Which biaxial strain in the (100) plane gives WMo5 (C2/m) a density of 11.65 g/cm³ within 0.02 g/cm³? Calculations with PBEsol in VASP answer this. The accessible settings are limited to 0, +1, +2 and +3 %.

Starting from 0 % gives 11.92 g/cm³.

The search moves to +2 %, because the value is too high and stretching a crystal usually lowers its density. The result there is 11.66 g/cm³. This is within the tolerance, so the search ends after two runs.